# The share of Zn replaced by Mg at which ZnAu (CsCl type) reaches a chosen lattice parameter a

The task is to find the share of Zn replaced by Mg at which ZnAu (CsCl type) has a lattice parameter a of 4.42 Å, to within 0.01 Å. The lattice parameter a is calculated with PBEsol in VASP. Runs are possible at 0, 33.3, 66.7 and 100 % and at no other setting.

The first run, at 66.7 %, gives 4.53 Å.
The value is above the target. With only one run, the direction is not yet known, so we try 100 % as well and obtain 4.61 Å.
From a straight line through the two latest points, the target should be near 21 %. At 33.3 %, the nearest possible setting, we get 4.48 Å.
A straight line through the last two runs reaches the target at about 3 %. The nearest available setting is 0 %, which gives 4.42 Å.
This is within the tolerance of the target, so the search ends here.

Here are all the runs in the sequence in which they were done.

```
share replaced (%)  a (Å)
66.7                 4.53
100                  4.61
33.3                 4.48
0                    4.42
```